Among 11 crystals that contain scandium, which one has a maximum zone-centre phonon frequency without LO shift of 290 cm⁻¹, within 20 cm⁻¹? Calculations with PW91 in SIESTA check one candidate at a time. The table below gives the volume per atom for each candidate. The values come from earlier calculations.

```
candidate    structure  volume per atom (Å³)
ScAlO3             R3c                 10.05
Sc2PCl3         P4/mmm                 22.93
Li2Sc           I4/mmm                 20.24
ScH2F           P4/mmm                 15.28
ScAl2      cubic Laves                 18.28
ScInN2          P4/mmm                 12.44
ScV2BrN2         P-6m2                 13.21
ScN          rock salt                 11.50
MgSc2Al        Heusler                 20.94
YSc2N3          I4/mmm                 12.72
ScAg2           I4/mmm                 18.76
```

Earlier results for crystals that contain scandium show that a larger volume per atom mostly goes with a lower maximum zone-centre phonon frequency without LO shift. We use this to choose.

1. First candidate: YSc2N3. Result: 577 cm⁻¹.
2. The value is too high. A larger volume per atom should help, so we try ScH2F (15.28 Å³). It gives 1473 cm⁻¹.
3. This is further from the target, not closer. So the volume per atom is not the only factor. We go on with the search after ScH2F. Since the value is above the target, Sc2PCl3 is chosen for its larger volume per atom of 22.93 Å³. Its result is 269 cm⁻¹.
4. The result is below the target. We pick a crystal with a smaller volume per atom. This is Li2Sc, at 20.24 Å³. It gives 385 cm⁻¹.
5. Linear estimate for the volume per atom: about 22.44 Å³. Nearest remaining candidate: MgSc2Al, with 20.94 Å³. Result: 274 cm⁻¹.

So this is the crystal we wanted. It meets 290 cm⁻¹.